The aim is to determine the share of W replaced by Mo for which WO3 (P6/mmm) attains a lattice parameter a of 7.389 Å, within a tolerance of 0.001 Å. The calculations are carried out in the unnamed plane-wave code with PBEsol. Calculations are available only at the following settings: 0, 33.3, 66.7 and 100 %.

At 66.7 %, the initial calculation yields 7.378 Å.

Being too low, this value calls for a second run, since the direction cannot be inferred from one point. At 0 % the result is 7.389 Å. The result is within the tolerance, so no further run is needed. In total, two runs were made.